### Finding the strain along [0001] under uniaxial stress that gives ZnO (wurtzite) a wanted volume per atom

At which strain along [0001] under uniaxial stress does the volume per atom of ZnO (wurtzite) reach 11.87 Å³, within 0.01 Å³? To answer this, calculations with PET-OMAD-S in UPET 0.3.1 are run at several settings. The calculations, however, can only be carried out at -1.5, 0, +1.5 and +3 %, and at no other settings.

A first calculation at 0 % returns 11.81 Å³. The result up to this point is too low. It is known that stretching a crystal usually gives it more volume, so the setting has to be shifted accordingly, and with +3 % the calculation gives 11.92 Å³. Drawing a straight line through the two latest results, we expect the target near +1.6 %. We therefore run at +1.5 %, the closest setting available, and obtain 11.86 Å³. That is within the tolerance around the target of 11.87 Å³, which brings the search to an end.